## Target band gap of CsRbCl2 (P4/mmm) via control of biaxial strain in the (001) plane

Objective: find the biaxial strain in the (001) plane at which the band gap of CsRbCl2 (P4/mmm) reaches 4.701 eV within 0.010 eV. Each run is a PW91 calculation in FLEUR MaX-R8.1. The crystal structures were relaxed beforehand with PBE. Runs are available only at the following settings: -1, 0, +1 and +2 %.

The first run is made at 0 % and gives 4.904 eV.

Since the value exceeds the target and a single point gives no slope, a run at +2 % follows. Result: 4.702 eV.

This is within the tolerance, and the search ends.